Which of 12 films with (010) faces has a net spin moment per atom of 0.71 μB, within 0.05 μB? The net spin moment per atom is calculated for one candidate at a time with PBEsol in VASP. The table below lists the density of states near the Fermi level for each candidate. These values come from earlier calculations.

```
candidate          crystal structure                    film  DOS within 0.2 eV of the Fermi level (states/eV per atom)
VWSi3Ge(010)                    Amm2                   6.8 Å                                                      0.792
NbMn(010)                       Cmmm                   8.9 Å                                                      1.095
Mn2GaB(010)                   Pmn2_1                   6.5 Å                                                      0.555
TiVO4(010)                      Cmmm                  13.0 Å                                                      0.372
FeNiF4(010)                     Cmmm                   6.7 Å                                                      0.921
Fe3Co5Ni5Ru2(010)                  –  9 Å, Ru at the surface                                                      1.390
CoNiRu(010)                   P2_1/m                   3.8 Å                                                      1.758
Co2CuAg(010)                      Cm                   5.2 Å                                                      1.034
Co3PdPt2O6(010)                 C2/m                  12.7 Å                                                      0.383
Fe3Ni(010)                      Cmmm                   7.8 Å                                                      0.992
Hf2VCN2(010)                    Imm2                   6.6 Å                                                      0.310
SrFeCuO3(010)                   Amm2                   7.9 Å                                                      0.392
```

To decide which candidate to try, we use what is known about films with (010) faces. Earlier results show that those with a higher density of states near the Fermi level mostly have a larger net spin moment per atom.

Starting with Fe3Ni(010), we obtain 2.10 μB. This is too high, so the next candidate should have a lower density of states near the Fermi level. We take TiVO4(010), whose density of states near the Fermi level is 0.372 states/eV per atom. It gives 0.17 μB. From the last two results, a straight line points to a density of states near the Fermi level near 0.545 states/eV per atom. Mn2GaB(010) is nearest among those left, with 0.555 states/eV per atom, and gives 1.07 μB. Linear estimate from the last two results: density of states near the Fermi level about 0.482 states/eV per atom. The nearest remaining candidate, SrFeCuO3(010) at 0.392 states/eV per atom, gives 0.67 μB. The value is within the tolerance. This crystal is therefore the one sought, and the search ends after four runs.